Out of 11 crystals of 5 elements, I want one whose formation energy comes to -0.4093 eV/atom within 0.1000 eV/atom. The calculations use r2SCAN+D3(BJ) in the unnamed code, and I do them for one candidate at a time.

I collected the mean nearest-neighbour distance of the candidates from earlier calculations in the following table.

| candidate | structure | mean nearest-neighbour distance (Å) |
|---|---|---|
| PtH12C12N2Cl4 | P-1 | 1.29 |
| RbSrCO3F | P-6m2 | 1.84 |
| PdH12C12N2Cl4 | P-1 | 1.30 |
| ZrHfGa2P4F2 | Imm2 | 2.32 |
| Na2C2SN2O | Pm | 1.54 |
| Cu2Bi2SeSO2 | P4mm | 2.35 |
| GaAg2BSe2S2 | C2 | 2.17 |
| SrCaZrTiO6 | I-4 | 2.08 |
| NiH12C12N2Cl4 | P-1 | 1.28 |
| H2C8SNF3 | P-1 | 1.30 |
| ZrHfTiGeO8 | P2 | 1.92 |

Earlier results for crystals of 5 elements show that those with a larger mean nearest-neighbour distance mostly have a lower formation energy. This relation guides the choice among the candidates.

I began with NiH12C12N2Cl4. Its formation energy comes out as -0.2490 eV/atom. That is too high, so the next candidate should have a larger mean nearest-neighbour distance. I chose H2C8SNF3, whose mean nearest-neighbour distance is 1.30 Å. It gives -0.3795 eV/atom. The result meets the target value -0.4093 eV/atom, so this is the crystal I was looking for.